# Screening crystals of two elements for a target band gap

The target is a band gap of 10.33 eV, within 0.40 eV. There are 11 crystals of two elements to choose from. Each is calculated in turn with RS-DDH in VASP 6.6.1. The crystal structures were relaxed beforehand with another method, r2SCAN. The mean atomic mass is known for all candidates. It is listed below.

```
candidate         mean atomic mass (u)
SiO2 (P6_222)                       20
SrO (rock salt)                     52
ZrO2 (C2/m)                         41
SiO2 (P3_221)                       20
HfSe2 (Pca2_1)                     112
MoN2 (P6_3/mmc)                     41
AlSb (P4_2/mnm)                     74
HfO2 (Pca2_1)                       70
Ga2O3 (R-3c)                        37
Cu2O (Pn-3m)                        48
MgSe (rock salt)                    52
```

Earlier results for crystals of two elements show a trend. Those with a higher mean atomic mass mostly have a smaller band gap. We use this to guide the choice. The first candidate is AlSb. Its band gap comes out at 1.23 eV. Since the value is too low, we move to a lower mean atomic mass. The candidate is SiO2 (P6_222) (20 u), which gives 9.99 eV. The value fits the target within the tolerance. The search ends after two runs.